The 11 crystals of three elements considered here are calculated one at a time with SevenNet-l3i5 in SevenNet, until one gives a longitudinal speed of sound of 5.647 km/s within 0.100 km/s.

Each candidate's mean atomic mass, known beforehand, is given in the table below.

| candidate | structure | mean atomic mass (u) |
|---|---|---|
| CoCuSn8 | C222 | 107.2 |
| Co4NiGe10 | I4/mmm | 68.0 |
| CsK3Br4 | Im-3m | 71.2 |
| ScTaO4 | Cmmm | 48.3 |
| In2SbP | P3m1 | 95.6 |
| Ni5SiAs | P4/mmm | 56.6 |
| HfRu2W | Pmmm | 141.1 |
| Hg5Te4Se | I-4m2 | 159.2 |
| Ti2PBr | P-6m2 | 51.7 |
| Ga3Te2S | P-3m1 | 82.7 |
| Ta4VN5 | I4/m | 84.5 |

Earlier results for crystals of three elements show that those with a higher mean atomic mass mostly have a lower longitudinal speed of sound. This guides the choice of candidate.

The search begins with In2SbP, which gives 3.673 km/s. With the result below the target, ScTaO4 follows, having a mean atomic mass of 48.3 u, which is lower. Its result is 6.876 km/s. Linear estimation from the last two results points to a mean atomic mass near 66.4 u. Co4NiGe10, whose mean atomic mass is 68.0 u, is the closest left, and it gives 4.354 km/s. From the last two results, a linear estimate suggests a mean atomic mass of about 57.9 u. The remaining candidate nearest to this is Ni5SiAs (56.6 u), giving 5.629 km/s. With the target of 5.647 km/s met within the tolerance, the search ends here, after four runs, with this crystal.